Which of 10 crystals that contain silver has a formation energy of -0.56 eV/atom within 0.04 eV/atom? Candidates calculated in turn with PBE using the unnamed plane-wave code.

Mean atomic mass is available for every candidate:

| candidate | structure | mean atomic mass (u) |
|---|---|---|
| AgAu2Pd | F-43m | 152 |
| AlGaAg2Se4 | I-4 | 79 |
| In4Co5NiAgPd | Pmm2 | 86 |
| TiAg2MoO6 | P4/mmm | 46 |
| LiAgO | R3m | 44 |
| Ag4Br3Cl | Pm-3m | 88 |
| La2MgTlAg4 | P4/mmm | 117 |
| Ag3W4 | Fmm2 | 151 |
| In2CuAg4Au | Pmm2 | 115 |
| NiCuAg4Ge2 | Pmm2 | 87 |

Among crystals that contain silver, those with a higher mean atomic mass have mostly had a higher formation energy in earlier results, so the search uses mean atomic mass as a guide. Began with In4Co5NiAgPd, which gives 0.18 eV/atom. Too high, so the search moves to a lower mean atomic mass. LiAgO, with 44 u, gives -0.81 eV/atom. Linear estimate puts the mean atomic mass at about 55 u, so TiAg2MoO6 (46 u) is next. It gives -1.58 eV/atom. TiAg2MoO6 moved the result away from the target, against the rule of thumb. Mean atomic mass does not decide alone. Search continues. To bring the result up, AlGaAg2Se4 is calculated next, with a higher mean atomic mass of 79 u. It gives -0.54 eV/atom. This crystal fits. No further candidates checked.